For C (diamond), we search for the biaxial strain in the (111) plane that gives a maximum zone-centre phonon frequency without LO shift of 1284.2 cm⁻¹ within 1.0 cm⁻¹. The calculations use PBE in VASP 6.6.1. The available settings are -1.5, -0.75, 0, +0.75 and +1.5 %, and no others.

The search begins at +0.75 %, where the result is 1287.7 cm⁻¹. The value is too high. With only one run we cannot tell the direction, so we try +1.5 % as well and obtain 1284.7 cm⁻¹. With this value inside the tolerance, no further run is needed.